Target for this search: a density of 3.202 g/cm³ for CsClO3 (Pnma), within 0.006 g/cm³, set by choosing the biaxial strain in the (001) plane. The runs are done with r2SCAN in VASP. Runs are possible only at the following settings: 0, +1.2, +2.4 and +3.6 %.

At 0 %, the first result is 3.281 g/cm³.

Our value at this stage is too high, and stretching a crystal usually lowers its density. The next setting is therefore +2.4 %, with a result of 3.201 g/cm³. Here the result falls within the tolerance around the target 3.202 g/cm³, and the search ends.